For SiGe (R-3m), we search for the biaxial strain in the (11-20) plane that gives a volume per atom of 21.138 Å³ within 0.020 Å³, using PBEsol in GPAW. For this question, the data set offers runs at -1.5, -1, -0.5 and 0 % and nowhere else.

Starting at 0 %, the calculation gives 21.452 Å³.

Because the value is too high and stretching a crystal usually gives it more volume, the search chooses −1 % next. That run returns 21.135 Å³.

The target, 21.138 Å³, is reached within the tolerance, and the search stops.

Between the runs, interpolation reaches exactly 21.138 Å³ at roughly −0.991 %.